### Tuning the change in volume per atom of ZrTiPb2O6 (P4/mmm) by pressure

For ZrTiPb2O6 (P4/mmm), the pressure is varied until the change in volume per atom comes to -5.32 % within 0.20 %. Method: PBE, program: VASP. Runs are possible only at the following settings: 2.5, 5, 7.5 and 10 GPa.

A first run at 7.5 GPa gives -4.10 %. Above target. To learn the direction, 5 GPa is tried next: -2.83 %. The linear estimate is about 9.9 GPa. Nearest setting: 10 GPa. Result: -5.28 %. This meets the target of -5.32 % within the tolerance. No further runs were made.